Among 12 crystals of three elements, a crystal with a mean nearest-neighbour distance of 2.0650 Å, within 0.0300 Å, is sought. Calculations with SevenNet-0 in SevenNet are carried out for one candidate after another.

Below, the mean atomic mass, already known for every candidate, is listed.

| candidate | mean atomic mass (u) |
|---|---|
| V10Si3Pb3 (P-62m) | 76 |
| YTiO3 (P6_3/mmc) | 37 |
| Cd3Sb2P4 (P-43m) | 78 |
| NbSiC2 (P6_3mc) | 36 |
| Al6PN5 (Cm) | 22 |
| BaCaO4 (Cmmm) | 40 |
| Sc2AlN3 (P-3m1) | 26 |
| ScTaO4 (I-4m2) | 48 |
| Hf3SnO8 (Amm2) | 65 |
| CrBiO4 (Cmcm) | 54 |
| RbSnBr3 (cubic perovskite) | 89 |
| GaInAs2 (P-4m2) | 84 |

In the earlier results for crystals of three elements, the mean nearest-neighbour distance was mostly larger for crystals whose mean atomic mass is higher. This trend guided the order in which candidates were examined.

BaCaO4 is calculated first. A mean nearest-neighbour distance of 1.8843 Å is obtained. A crystal with a higher mean atomic mass is required, as the last value is too low. ScTaO4, whose mean atomic mass is 48 u, yields 2.0067 Å. A straight line through the last two results puts the target at a mean atomic mass of about 52 u. Of the remaining candidates, CrBiO4 comes closest with 54 u, and it gives 1.9453 Å. Against expectation, CrBiO4 gives a value further from the target. The mean atomic mass thus does not account for everything, and further candidates are calculated. With the result too low, Hf3SnO8 is taken next, as its mean atomic mass of 65 u is higher. It gives 2.0539 Å. The target 2.0650 Å is thereby met, so this crystal was taken as the one looked for.